# Searching crystals of space group P4/nmm for a target net spin moment per atom

Which of these 9 crystals of space group P4/nmm has a net spin moment per atom of 1.030 μB, to within 0.070 μB? We find out by calculating candidates one after another with PBEsol in FLEUR.

We already have the density of states near the Fermi level of every candidate from earlier calculations. The table sums it up.

| candidate | DOS within 0.2 eV of the Fermi level (states/eV per atom) |
|---|---|
| CaMnSi | 0.8 |
| FeRu | 1.1 |
| MnInGe | 0.6 |
| SmBiTe | 3.3 |
| SmPTe | 3.5 |
| LaFeAsO | 0.5 |
| LaCoSi | 0.5 |
| LaMnSi | 0.8 |
| MnZnGe | 0.6 |

Among crystals of space group P4/nmm, those with a higher density of states near the Fermi level mostly have a larger net spin moment per atom as well, judging by earlier results. That shapes which candidate we try.

First up is SmPTe, with a net spin moment per atom of 1.755 μB. The result is above target, so a lower density of states near the Fermi level is called for. FeRu has 1.1 states/eV per atom and comes out at 1.045 μB. This is the crystal we were looking for, so the search stops after two runs.